The question here is at which biaxial strain in the (100) plane the density of KAg2PS4 (I-42m) reaches 3.82 g/cm³, within 0.01 g/cm³. We answer it with PBEsol calculations in GPAW. The available settings are limited to 0, +1, +2 and +3 %.

The first calculation is done at 0 %. It comes out at 3.93 g/cm³.
Our current value is too high, and stretching a crystal usually lowers its density. The search therefore moves to +2 %, which gives 3.86 g/cm³.
Drawing a straight line through the last two results, we expect the target near +3.1 %. We take the closest available setting, +3 %, and get 3.82 g/cm³.
This is close enough to the target, and no further runs are needed.

The table below lists all the runs described above, in the order in which they were made.

```
strain (%)  density (g/cm³)
0                      3.93
2                      3.86
3                      3.82
```